## Volume per atom of Ir (Pm-3m) as a function of pressure

Calculations with PBE in the unnamed code are used to find the pressure at which the volume per atom of Ir (Pm-3m) comes to 16.43 Å³, allowing a deviation of 0.03 Å³. The available settings are restricted to -2, -1, 0, 0.3, 0.7, 1.5, 3, 5, 7.5 and 10 GPa, and no intermediate values can be computed.

A first calculation at 3 GPa yields 16.78 Å³.

The value obtained so far is too high. Since pressure lowers the volume per atom, the next run is made at 10 GPa, which gives 16.36 Å³.

The target lies between the results at 3 GPa and 10 GPa, so the next run is at 7.5 GPa, between the two. It gives 16.51 Å³.

For the neighbouring settings 7.5 GPa and 10 GPa, the results lie on either side of the target of 16.43 Å³. Neither is close enough to it. A linear estimate puts the target at about 8.83 GPa, and the closest of the available settings is 10 GPa, which gives 16.36 Å³.

The table below records each run in the sequence in which it was performed.

\begin{tabular}{lr}
\hline
pressure (GPa) & volume per atom (Å³) \\
\hline
3 & 16.78 \\
10 & 16.36 \\
7.5 & 16.51 \\
\hline
\end{tabular}